**Locating the biaxial strain in the (10-10) plane at which Al2PN (P3m1) attains a target density**

At which biaxial strain in the (10-10) plane does Al2PN (P3m1) attain a density of 2.799 g/cm³ (tolerance 0.004 g/cm³)? This is addressed with optB86b-vdW calculations performed in VASP 6.6.1. Calculations are available only at the following settings: -2.25, -1.5, -0.75 and 0 %.

At 0 %, the initial calculation yields 2.718 g/cm³. The current value is too low. Since stretching a crystal usually lowers its density, the next run uses -0.75 % and gives 2.745 g/cm³. From a straight line through the last two runs, the target lies at about -2.25 %. The run at -2.25 %, the closest available setting, gives 2.799 g/cm³. This lies within the tolerance, and the search ends.